# Adjusting the volume per atom of Sc2AlN3 (P-3m1) by varying the strain along [11-20] under uniaxial stress

Here the aim is to adjust the strain along [11-20] under uniaxial stress until the volume per atom of Sc2AlN3 (P-3m1) comes within 0.009 Å³ of 10.462 Å³. Each run is a calculation with r2SCAN in the unnamed code. In the present case, a calculation can be run at -1, 0, +1 and +2 % only.

The first run, at -1 %, gives 10.278 Å³. The current value is too low. From physics we expect the following: stretching a crystal usually gives it more volume. Following this, we continue with 0 % and obtain 10.336 Å³.

If we draw a straight line through the last two runs, it meets the target at roughly +2.2 %. We therefore take the nearest available setting, +2 %, and obtain 10.459 Å³. This lies within the tolerance, and we stop the search at this point.